# The pressure at which ZrTiTa2Si2 (Amm2) has the wanted lattice parameter b

The question is which pressure gives ZrTiTa2Si2 (Amm2) a lattice parameter b of 3.6271 Å, to within 0.0030 Å. I answered it with r2SCAN calculations in VASP 6.6.1. Runs are only available at 0, 3, 6, 9 and 12 GPa.

First run at 0 GPa, result 3.6647 Å. Pressure usually shortens the lattice parameters. With the current value too high, that points to 6 GPa, and the run there gives 3.6290 Å. That is within the tolerance, so the search stops here.